This study searches among 12 crystals that contain tin for one with a band gap of 3.21 eV, to within 0.20 eV, calculating candidates one by one with HSE06 in the unnamed plane-wave code. The calculations start from structures that had previously been relaxed with PBEsol.

Each candidate's mean atomic mass, which is already available, is given in the table below.

```
candidate	structure	mean atomic mass (u)
CdHgSn2S4	P3m1	84.83
TlCuSnN2	P-4m2	82.93
ZrSn3Te8	R-3m	122.35
Sr4SnPbO8	C2/m	57.46
Ge2SnO6	C2	40.00
Cu2HgSnS4	I-4	71.83
Ge2SnO6	C222	40.00
Ba2CaSn3O9	Cmmm	54.32
CdCu3SiSnO8	R3m	41.27
Sr2HfSnO6	I4/m	56.84
GeSnSeS	R3m	75.59
In2CdSnO6	P-6m2	55.68
```

The search is guided by a trend seen in earlier results for crystals that contain tin, where a higher mean atomic mass mostly comes with a smaller band gap.

Starting with Sr2HfSnO6, we obtain 5.95 eV.

The value is above the target. The next candidate therefore has a higher mean atomic mass: CdHgSn2S4, at 84.83 u, gives 0.00 eV.

A straight line through the last two results puts the target at a mean atomic mass of about 69.73 u. Of the candidates left, Cu2HgSnS4 (71.83 u) comes nearest, and it gave 0.62 eV.

To raise the value toward the target, we move to a lower mean atomic mass with Sr4SnPbO8, whose mean atomic mass is 57.46 u. Its result is 3.43 eV.

In total the search used four runs. By the results obtained and the rule that steered the choice of candidates, the crystal being sought should have a mean atomic mass somewhere between 57.46 u and 71.83 u. Since none of the remaining candidates lies in this range, the search ends without finding one. Among the results, Sr4SnPbO8 came closest with 3.43 eV.